Calculations with PET-OMAD-S in UPET 0.3.1 are used to find the pressure at which Ru (hcp) has a bulk modulus of 338 GPa, within 2 GPa. The set of permitted settings is limited to 0, 3, 6 and 9 GPa.

The first run, at 0 GPa, gives 326 GPa. Only settings on one side of the first run remain, since that run sat at the end of the range and fell below the target. Running 6 GPa gives 350 GPa. From the last two runs, a linear estimate places the target at about 3.0 GPa. At 3 GPa, the nearest setting available, the result is 338 GPa. With this result inside the tolerance, the workflow finishes after three runs.